Which of 11 crystals that contain niobium has a volume per atom of 15.5 Å³, within 0.3 Å³? Calculations with PBE in VASP are run for one candidate at a time. The table below lists the candidates together with their mean atomic mass, which is already known.

```
candidate,structure,mean atomic mass (u)
TaNb3Sb4,Pmm2,118
NbNiCu2,F-43m,70
CaSc2NbO6,R32,32
Ta3Nb3P2C4,R32,78
NbAl,WC type,60
Nb3V3ZnFe5,R3m,65
NbAlWN3,P-62c,58
Sr2NbFeO6,P4/mmm,42
Zr2Nb3C2N3,I4mm,53
TiNbN2,Imma,42
Sr2NbAgO6,Fm-3m,47
```

The choice among candidates rests on a trend seen earlier for crystals that contain niobium. There, a larger volume per atom mostly accompanies a higher mean atomic mass.

The first candidate is NbAlWN3. Its volume per atom comes out as 10.9 Å³. Since the result is too low, a candidate with a higher mean atomic mass is chosen. Ta3Nb3P2C4 has a mean atomic mass of 78 u and gives 15.3 Å³. This crystal meets the target of 15.5 Å³ within the tolerance. Two runs were needed in total.